**Screening crystals of three elements for a target mean nearest-neighbour distance**

Target: a mean nearest-neighbour distance of 2.4436 Å, within 0.0300 Å, among 10 crystals of three elements. Candidates are run one by one with PET-OMAD-S+D3(BJ) in UPET.

Already available for all candidates is the mean atomic mass:

```
candidate        mean atomic mass (u)
Al4Sb3P (Pmm2)                   63.0
InAlN2 (Pna2_1)                  42.5
KNbO3 (P4mm)                     36.0
Al4AsP3 (Amm2)                   34.5
Zn2TeSe (P-4m2)                  84.3
Mg2ZnCl6 (C2/m)                  36.3
Ge2SiN4 (Cc)                     32.8
Cd3HgTe4 (P3m1)                 131.0
SiGe5N8 (I-4)                    35.9
Co4Si3Ge (R3)                    49.1
```

Among crystals of three elements, a higher mean atomic mass has mostly gone with a larger mean nearest-neighbour distance in earlier results, and the choice follows this.

The first candidate is Al4AsP3. Its mean nearest-neighbour distance comes out at 2.3584 Å. Below the target. A higher mean atomic mass is tried with Mg2ZnCl6 (36.3 u), which gives 2.4535 Å. This is the crystal that was sought, and the search ends.